To find a crystal with a minimum direct gap of 3.05 eV (tolerance 0.10 eV) among 17 crystals that contain aluminium, we calculated candidates individually with PBE+D3 in GPAW. All calculations were performed on structures relaxed beforehand with PBE. The mean atomic mass of each candidate is already known and listed below.

```json
[
  {"candidate": "Al5GaN6", "structure": "P31m", "mean atomic mass (u)": 24.1},
  {"candidate": "Al5AgSe8", "structure": "F-43m", "mean atomic mass (u)": 62.5},
  {"candidate": "AlIn3N4", "structure": "Pm", "mean atomic mass (u)": 53.4},
  {"candidate": "AlBAs2", "structure": "P-4m2", "mean atomic mass (u)": 46.9},
  {"candidate": "AlGa2InP4", "structure": "Pm", "mean atomic mass (u)": 50.6},
  {"candidate": "Ga3AlN4", "structure": "Pm", "mean atomic mass (u)": 36.5},
  {"candidate": "Al3BAs4", "structure": "Pm", "mean atomic mass (u)": 48.9},
  {"candidate": "Al3InAs4", "structure": "Pm", "mean atomic mass (u)": 61.9},
  {"candidate": "AlInCu2S4", "structure": "I-4", "mean atomic mass (u)": 49.6},
  {"candidate": "AlGaO3", "structure": "C2/m", "mean atomic mass (u)": 28.9},
  {"candidate": "GaAl3As4", "structure": "Pm", "mean atomic mass (u)": 56.3},
  {"candidate": "AlH3", "structure": "R-3c", "mean atomic mass (u)": 7.5},
  {"candidate": "AlGaSbP", "structure": "R3m", "mean atomic mass (u)": 62.4},
  {"candidate": "La2LuAl3O9", "structure": "Cmmm", "mean atomic mass (u)": 45.2},
  {"candidate": "Al2InP2N", "structure": "I-4m2", "mean atomic mass (u)": 40.8},
  {"candidate": "AlGa5P6", "structure": "P3m1", "mean atomic mass (u)": 46.8},
  {"candidate": "Al2SbAs", "structure": "R3m", "mean atomic mass (u)": 62.7}
]
```

Guided by earlier results for crystals that contain aluminium, candidates were chosen on the basis that a higher mean atomic mass mostly goes with a smaller minimum direct gap among them.

We began with Al3InAs4, whose minimum direct gap comes out as 1.00 eV. Next, Ga3AlN4 was chosen for its lower mean atomic mass of 36.5 u, since the previous value was too low. It yields 2.31 eV. From the last two results, a straight line meets the target at a mean atomic mass of roughly 22.2 u. Among those left, Al5GaN6 is nearest with 24.1 u, and its result is 3.65 eV. Following the linear estimate of about 29.7 u for the mean atomic mass, the next candidate was AlGaO3 (28.9 u), which yields 3.09 eV. With this result within the tolerance, the crystal meets the target of 3.05 eV, and no further candidates were examined.